The density of TiSiO4 (Cmmm) is to be brought to 4.04 g/cm³ (tolerance 0.01 g/cm³) by varying the biaxial strain in the (010) plane. Each run uses rigid-ion Morse in LAMMPS. Available settings for the runs: 0, +0.5, +1 and +1.5 %. No other values can be run.

Run 1, at 0 %, gives 4.13 g/cm³. With the value too high, +0.5 % is taken next, since stretching a crystal usually lowers its density. Obtained: 4.10 g/cm³. From a linear estimate through the last two points, the target lies at about +1.50 %. The nearest setting available is +1.5 %, which gives 4.04 g/cm³. The target was 4.04 g/cm³, and this result is within tolerance. Done.